The question addressed here is at which thickness of a film with (001) faces the work function of In (bcc) equals 3.634 eV to within 0.020 eV. Calculations with PBE in Quantum ESPRESSO 7.5 are used to answer it. The available runs are restricted to the settings 5.7, 9.5, 13.3 and 17.2 Å.

At 5.7 Å, the first run yields 4.002 eV. Because the initial run was made at the extreme setting and its value was too high, the search could continue in one direction only. At 9.5 Å the value is 3.819 eV. The last step brought the result closer without reaching the target. A further step to 17.2 Å gives 3.645 eV. This lies within the tolerance, and the search is complete after three runs.